Target: a density of 5.74 g/cm³ for AgCl (rock salt), within 0.01 g/cm³. I vary the pressure and calculate with r2SCAN, using GPAW 26.7.0. The available settings are 0, 0.5, 1, 1.5 and 2 GPa, and nothing in between.

First run, at 0 GPa: 5.58 g/cm³.

So far the result is too low. I know that pressure raises the density. That points to 1 GPa, and there I got 5.69 g/cm³.

A linear estimate gives about 1.45 GPa. I take 1.5 GPa, the nearest setting, and get 5.74 g/cm³.

That is within the tolerance, so I stop here.